Target: a minimum direct gap of 10.579 eV, within 0.007 eV, for LiF (rock salt). Setting varied: strain along [001] under uniaxial stress. Method: r2SCAN+D4 in VASP. Calculations are available only at -0.8, 0, +0.8 and +1.6 %.

Run one, at −0.8 %: 10.726 eV.

Starting from an end of the range gave a value that was too high. All remaining settings lie on one side, and 0 % is next. The result is 10.692 eV.

The direction was right, the step too small. At +0.8 %, further along, the value is 10.638 eV.

Drawing a straight line through the last two points puts the target near +1.67 %. At +1.6 %, the nearest available setting, the value is 10.583 eV.

This matches the target within the tolerance. The search ends here, after four runs.